We look for the share of Ru replaced by Cu that brings the volume per atom of ScRu (CsCl type) to 16.614 Å³, with a tolerance of 0.040 Å³. The calculations use PBE as implemented in VASP. Runs are only possible at the following settings: 0, 33.3, 66.7 and 100 %.

The search begins at 100 %, with a result of 17.354 Å³. Next came 66.7 %, which gave 17.058 Å³. It was chosen because the first run, made at the outermost setting, had produced a value that was too high, leaving only the settings on one side. We are heading in the right direction but are not there yet. A run at 33.3 %, further along, gives 16.731 Å³. That moved toward the target without reaching it, so the next run goes further, to 0 %, and gives 16.589 Å³. This is close enough to the target of 16.614 Å³, within the tolerance, and the search ends after four runs.